The question is which pressure gives Ba2AgIO6 (Fm-3m) a band gap of 0.959 eV, within 0.010 eV. Runs at several settings with HSE06 in VASP answer it. All geometries had been relaxed with PBEsol prior to the calculations reported here. For reference, the available settings are 0, 3, 6, 9 and 12 GPa, and no others.

We begin at 0 GPa, which gives 1.141 eV.

A value above the target at the outermost setting leaves settings on one side only. The next, 3 GPa, yields 1.043 eV.

The last two points define a straight line that meets the target at about 5.6 GPa. At 6 GPa, the closest available setting, the value is 0.964 eV.

That is close enough to the target of 0.959 eV, and the search stops here.

The following table gathers these runs in the sequence in which they were performed.

| pressure (GPa) | band gap (eV) |
|---|---|
| 0 | 1.141 |
| 3 | 1.043 |
| 6 | 0.964 |